**Share of Sc replaced by In as a control on the lattice parameter a of ScN (zinc blende)**

The task is to find the share of Sc replaced by In at which the lattice parameter a of ScN (zinc blende) reaches 4.91 Å, within 0.01 Å, using PET-MAD-S 1.6 calculations in UPET. Only the settings 0, 25, 50, 75 and 100 % were available for the runs.

The first run, at 50 %, gives 4.94 Å. This is too high, and one run does not show which way to go, so a second run is made at 100 %. It gives 5.00 Å. Linear estimation from the last two runs gives about 25 %. At 25 %, the closest setting available, the result is 4.91 Å. With this value inside the tolerance, the search stops after three runs.